We want to know at which biaxial strain in the (100) plane the mean nearest-neighbour distance of Si7Ge (Amm2) comes to 2.343 Å, allowing a deviation of 0.001 Å. Calculations with LDA in CP2K 2026.2 give the answer. The runs can only be made at the following settings: -1, -0.5, 0, +0.5 and +1 %.

At 0 %, the first run gives a value of 2.336 Å.
We know that stretching a crystal usually moves its atoms apart. With the current value too low, this points to +0.5 % as the next setting, which gives 2.343 Å.
This is within the tolerance, so the search ends after two runs.